# A screen of crystals that contain tin for a desired estimated Vickers hardness

The question addressed here is which of 11 crystals that contain tin has an estimated Vickers hardness of 4.9 GPa, within 0.3 GPa. The estimated Vickers hardness is calculated with SevenNet-l3i5 in SevenNet for one candidate at a time.

The bulk modulus of each candidate, known from earlier calculations, is listed in the following table.

```
candidate	structure	bulk modulus (GPa)
Si7Sn	Pmm2	74
Sn3N4	P6_3/m	105
Si7SnC8	P3m1	202
SiSn	wurtzite	50
SnC	zinc blende	129
Si9Sn	I-4m2	79
GeSn	wurtzite	56
Si6Ge5Sn	P31m	63
GeSn2N4	P2_1/m	122
Si3Sn	P-4m2	62
SiSn	P3m1	57
```

Among crystals that contain tin, a higher bulk modulus has mostly gone together with a higher estimated Vickers hardness in earlier results, which provides a guide for the search. For the first candidate, Si7SnC8, the result is 17.5 GPa. The result is too high, so a candidate with a lower bulk modulus is needed, and Si6Ge5Sn, at 63 GPa, gives 5.0 GPa. With this result, the crystal in question is identified as the one that was sought, after two runs in total.